Calculations with PBE0@PBE in GPAW were used to find at which pressure the band gap of Rb5PI2 (P4/mmm) came to 1.94 eV, within 0.03 eV. Structural relaxation had been carried out earlier with a different method, PBE+D3(BJ). The runs were restricted to the following settings: 0, 0.5, 1 and 2 GPa.

At 0 GPa, the starting point, the result was 1.80 eV. The value from the first run was too low, and that run had already used a setting at the limit of the range. This left settings on one side only. The run with 1 GPa gave 2.10 eV.

A linear estimate from the last two runs gave about 0.47 GPa, and the calculation was therefore made at 0.5 GPa, the nearest setting, yielding 1.95 eV. This lay within the tolerance, and no further settings were tried.